For Ga4C3 (R-3m), which biaxial strain in the (0001) plane gives a mean nearest-neighbour distance of 2.0272 Å within 0.0020 Å? Calculations with PET-OMat-S in UPET decide. Restriction: the setting is limited to -1.6, -0.8, 0, +0.8 and +1.6 %.

Run 1 (+0.8 %): 2.0362 Å. The value is too high. Given that stretching a crystal usually moves its atoms apart, the appropriate next setting is -0.8 %. The run with -0.8 % gives 2.0160 Å.

A straight line through the last two runs reaches the target at about +0.09 %. The nearest available setting is 0 %, which gives 2.0260 Å. That meets the target of 2.0272 Å within the tolerance, so no further run is needed.